### Selection among crystals that contain germanium by volume per atom

A crystal is sought among 13 crystals that contain germanium whose volume per atom lies within 0.700 Å³ of 38.119 Å³. The candidates are calculated in turn with LAK, run in VASP.

The mean atomic mass of each candidate is already known and listed below.

```
candidate	structure	mean atomic mass (u)
GeSnO4	Pnc2	43
GeSn2P4	P2_1/m	62
ZrHf2GeO8	P-42m	54
TaSiGe	F222	94
RuGe	P2_13	87
Si3Ge5Sn2	Imm2	68
Si5Ge3	P3m1	45
Cs3AuGe4	Pmmn	111
ZrGeO3	cubic perovskite	42
Ge3N4	Fd-3m	39
HfSi2GeO8	I-4m2	36
SiGeSn	Imm2	73
KCdGeO3F	P-6m2	42
```

Earlier results for crystals that contain germanium show that those with a higher mean atomic mass mostly have a larger volume per atom. This guides the choice of candidates. First, Ge3N4 is calculated, with a volume per atom of 10.221 Å³. The result is below the target. The next candidate should have a higher mean atomic mass, and Cs3AuGe4 (mean atomic mass 111 u) gives 38.302 Å³. The search ends here after two runs: this crystal meets the target.